Screening crystals that contain rhenium for a given mean nearest-neighbour distance

This section identifies which of 11 crystals that contain rhenium reaches a mean nearest-neighbour distance of 1.88 Å to within 0.04 Å. Each candidate is calculated in turn with PBE in the unnamed plane-wave code.

The mean atomic mass of each candidate is already known and is listed below.

| candidate | structure | mean atomic mass (u) |
|---|---|---|
| ReTe2 | Pa-3 | 147.1 |
| AgRe | CsCl type | 147.0 |
| HgReO3 | cubic perovskite | 87.0 |
| NaReO4 | I4_1/a | 45.5 |
| TiRe2Mo | Heusler | 129.1 |
| Re2SO9 | Cmmm | 45.7 |
| LiReO4 | Fd-3m | 42.9 |
| GaTlCo4Re2 | R-3m | 110.3 |
| Mn5Pt2Re | P4/mmm | 106.4 |
| ReTeS | F-43m | 115.3 |
| ScTa2NbRe2 | Cm | 145.4 |

Earlier results for crystals that contain rhenium link a higher mean atomic mass to a larger mean nearest-neighbour distance in most cases, and the candidates are chosen accordingly.

The first candidate is Mn5Pt2Re, with a calculated mean nearest-neighbour distance of 2.63 Å.

The value is too high. We therefore turn to LiReO4, whose mean atomic mass is lower at 42.9 u, and obtain 1.80 Å.

A straight line through the two most recent results meets the target at a mean atomic mass near 49.0 u. The nearest remaining candidate, Re2SO9 with 45.7 u, gives 1.86 Å.

The search is thus complete after three runs, with this crystal as the result.